This search asks which of 14 crystals that contain cadmium reaches a volume per atom of 11.37 Å³, with a tolerance of 0.90 Å³. The calculations use SevenNet-0 in SevenNet and treat the candidates one by one.

We already know the mean atomic mass for all candidates, and it is listed below.

| candidate | structure | mean atomic mass (u) |
|---|---|---|
| MgCd2SeS2 | P3m1 | 65.37 |
| CaCd2P2 | P-3m1 | 65.37 |
| Cd4Te3Se | Pmm2 | 113.93 |
| MgZnCd2O4 | P3m1 | 47.31 |
| Cd2Hg2Te3Se | Pmm2 | 135.97 |
| Zn2Ga2CdO6 | R3m | 43.51 |
| Zn3CdS4 | Amm2 | 54.60 |
| CdTiO3 | Pnma | 41.65 |
| CdCuW2O8 | P2 | 55.97 |
| ScAlCd4O7 | P6_3/mmc | 48.74 |
| Mg2Cd2TeSe3 | P3m1 | 79.74 |
| ZnCd2Se2S | Cm | 80.03 |
| ZnCdHgS3 | P3m1 | 79.09 |
| Sc2Al3InCd3O12 | Cm | 38.80 |

We can let earlier results guide the search. Among crystals that contain cadmium, those with a higher mean atomic mass have mostly also shown a larger volume per atom.

A first calculation for Cd4Te3Se gives 34.74 Å³. This is too high, so we next try a crystal with a lower mean atomic mass: CdTiO3, whose mean atomic mass is 41.65 u. It gives 11.37 Å³. This crystal therefore meets the target of 11.37 Å³ within the tolerance, and the search stops after two runs.